We have 12 crystals with the rock-salt structure and want the one with a density of states near the Fermi level of 0.13 states/eV per atom, allowing 0.02 states/eV per atom. The density of states near the Fermi level is calculated with LDA in Elk for one candidate at a time. For the geometry, we used structures that had already been relaxed with r2SCAN.

Each candidate comes with a known mean atomic mass, shown in this table.

| candidate | mean atomic mass (u) |
|---|---|
| InAs | 94.9 |
| TiN | 30.9 |
| YS | 60.5 |
| NbP | 61.9 |
| SiC | 20.0 |
| NbC | 52.5 |
| NiSb | 90.2 |
| ZnS | 48.7 |
| GaSe | 74.3 |
| NbN | 53.5 |
| AgF | 63.4 |
| TiSb | 84.8 |

For crystals with the rock-salt structure, a higher mean atomic mass mostly goes with a higher density of states near the Fermi level, according to earlier results. This helps us decide which candidate to try.

We start with NiSb. Its density of states near the Fermi level is 0.64 states/eV per atom. The value is too high, so we choose ZnS, which has a lower mean atomic mass of 48.7 u. The calculation gives 0.27 states/eV per atom. A straight line through the last two results puts the target at a mean atomic mass of about 33.0 u. Of the remaining candidates, TiN (30.9 u) comes nearest, and it gives 0.42 states/eV per atom. TiN does not follow the rule of thumb and moves us away from the target. The mean atomic mass is only a rough guide, so we carry on. We need a lower result, which points to a lower mean atomic mass. SiC, with 20.0 u, gives 0.14 states/eV per atom. This lies within the tolerance of the target, so we have found our crystal.